At which strain along [110] under uniaxial stress does the maximum atomic spin moment of MnFeAs (P4/nmm) reach 3.344 μB, within 0.006 μB? Calculations with PBE in VASP answer this. Runs are possible only at -1.5, 0, +1.5 and +3 %.

We begin at -1.5 % and get 3.223 μB. Run one used an end setting and came out too low. That leaves settings on one side only. Next is 0 %, which gives 3.264 μB. From the last two runs, a straight line puts the target at about +2.9 %. The nearest setting is +3 %. There we get 3.343 μB. The value lies within the tolerance, so we stop.